The aim is the strain along [100] under uniaxial stress giving SiGe3O8 (P2) a volume per atom of 9.251 Å³, within 0.010 Å³, found by PBE calculations in VASP 6.6.1. Results are available solely for 0, +1.5, +3 and +4.5 %.

Run one, at 0 %, gives 9.111 Å³. With the current value too low, the search moves to +1.5 %, because stretching a crystal usually gives it more volume. This setting gives 9.179 Å³. By a straight line through the two latest runs, the target lies at about +3.1 %, so +3 % is next, giving 9.250 Å³. The result matches the target of 9.251 Å³ within the tolerance, so the search ends after three runs.